### Films that contain oxygen: looking for a suitable ionisation energy

I looked for one of 12 films that contain oxygen with an ionisation energy of 5.8 eV within 0.2 eV, calculating the candidates one by one with r2SCAN in VASP.

The candidates' mean nearest-neighbour distances, from calculations done earlier, are set out in this table:

| candidate | crystal structure | film | mean nearest-neighbour distance (Å) |
|---|---|---|---|
| LiNbO3(11-20) | R3c | 5.1 Å | 1.853 |
| Na2SeO4(010) | Fddd | 10.4 Å | 1.837 |
| SnSiO4(010) | Cmmm | 16.1 Å | 1.841 |
| MgScGaO4(11-20) | R3m | 4.9 Å | 1.934 |
| Hf2N2O(001) | C2/c | 9.6 Å | 2.026 |
| BaSrO2(11-20) | P-6m2 | 9.1 Å | 2.489 |
| ZnSiO3(11-20) | R3m | 6.3 Å | 1.730 |
| ScOF(010) | P2_1/c | 7.7 Å | 2.006 |
| In2O3(100) | C2/m | 17.4 Å | 2.090 |
| SnO2(100) | rutile | 4.8 Å | 2.010 |
| La2O3(0001) | P-3m1 | 5.9 Å | 2.424 |
| SiGeO4(010) | Pc | 14.2 Å | 1.639 |

For films that contain oxygen, previous results suggest that where the mean nearest-neighbour distance is larger, the ionisation energy is mostly lower. I let that guide the search. The search began with Na2SeO4(010), giving 7.5 eV. That is too high, so the next candidate had a larger mean nearest-neighbour distance: Hf2N2O(001), at 2.026 Å. It gave 2.7 eV. A linear estimate based on the last two runs points to a mean nearest-neighbour distance of about 1.904 Å, so I took MgScGaO4(11-20), whose mean nearest-neighbour distance of 1.934 Å is the nearest remaining. It gave 5.8 eV. This crystal fits the target, so no further candidates needed checking.